So, for TiTaSiGe (Pmmm), we're looking for the biaxial strain in the (001) plane where the volume per atom comes out at 15.176 Å³, within 0.030 Å³. Each run is a PBEsol calculation in VASP. Before guessing, remember that the setting can only be -2, -1, 0, +1 and +2 %, because those are the runs we are able to do.

First we try -1 %, which gives 15.260 Å³. We are too high at this point. The physics helps here: stretching a crystal usually gives it more volume. So we move to -2 %, and that gives 15.120 Å³. Neither -2 % nor -1 % gets within the tolerance, even though 15.176 Å³ lies between their results and they are neighbouring settings. So no setting fits. -2 % is the nearer one at 15.120 Å³, and a straight-line estimate gives about -1.6 %.